At which biaxial strain in the (10-10) plane does the density of Si2GeSn3 (P3m1) reach 4.685 g/cm³, within 0.006 g/cm³? This is answered here by calculations with SevenNet-l3i5 in SevenNet 0.13.0. For reference, the available settings are -1, -0.5, 0, +0.5 and +1 %, and no others.

We begin at 0 %, which gives 4.744 g/cm³. It is known that stretching a crystal usually lowers its density. With the current value too high, the next setting to try is +0.5 %, which yields 4.716 g/cm³.

A straight line through the last two runs reaches the target at about +1.05 %. The nearest available setting is +1 %, which gives 4.688 g/cm³. With this, the target of 4.685 g/cm³ is reached within the tolerance, and no further runs are needed.